The workflow varies the strain along [111] under uniaxial stress for AlCo (CsCl type). It stops when the calculated Fermi velocity is within 0.01 ×10⁵ m/s of 3.12 ×10⁵ m/s. All runs use PBEsol in VASP 6.6.1. The available settings are limited to 0, +1.5, +3 and +4.5 %.

At 0 %, the first run gives 3.22 ×10⁵ m/s. With +1.5 %, the second run gives 3.17 ×10⁵ m/s. It is chosen because the first run, made at the end of the range, gave a value that is too high. Only one side of the range was left to search. A linear estimate from the last two runs puts the target near +3.0 %. The closest setting that can be used is +3 %. It gives 3.13 ×10⁵ m/s. The result is close enough to the target. The search finishes after three runs.

The table that follows gives all runs in the sequence in which they were carried out.

| strain (%) | mean Fermi velocity (×10⁵ m/s) |
|---|---|
| 0 | 3.22 |
| 1.5 | 3.17 |
| 3 | 3.13 |